**Searching crystals that contain germanium for a given band gap**

There are 12 crystals that contain germanium to choose from. We look for one with a band gap of 1.745 eV, within 0.200 eV, calculating one candidate at a time with HSEsol in VASP 6.6.1. The calculations start from structures relaxed with another method, r2SCAN.

The table below lists the mean atomic masses of the candidates, which are already known.

| candidate | structure | mean atomic mass (u) |
|---|---|---|
| SiGe2Sn | P-4m2 | 73.01 |
| SiGe | P-3m1 | 50.36 |
| SiGeO4 | Imm2 | 27.45 |
| AlGeP | P3m1 | 43.53 |
| MgGeN2 | P3m1 | 31.24 |
| LiGeBO4 | I-4 | 22.05 |
| MgCdGe2As4 | I-4 | 72.71 |
| Si3GeC2 | Cmc2_1 | 30.15 |
| Si2GeO6 | C2 | 24.98 |
| Hf2SiGeO8 | C2/m | 48.81 |
| Ti2SiGeO8 | C2/m | 27.04 |
| Si7Ge | C2/m | 33.65 |

Among crystals that contain germanium, a higher mean atomic mass has in earlier results mostly gone together with a smaller band gap. The search draws on this tendency.

Starting with SiGeO4, we obtain 6.171 eV. The result exceeds the target. We therefore turn to SiGe, whose mean atomic mass of 50.36 u is higher. Its value is 0.679 eV. By a linear estimate from the last two results, the target corresponds to a mean atomic mass near 45.91 u. The closest remaining candidate is AlGeP (43.53 u), which yields 1.231 eV. A linear estimate gives a mean atomic mass of about 37.17 u for the target. Of the candidates left, Si7Ge lies closest, at 33.65 u. It gives 0.000 eV. Against the rule of thumb, Si7Ge lies further from the target than before. The mean atomic mass is therefore not the only influence. The search goes on. Since the value is too low, the next candidate should have a lower mean atomic mass. For Si3GeC2 (30.15 u), the result is 1.810 eV. This value is close enough to the target of 1.745 eV. The search among the crystals ends here.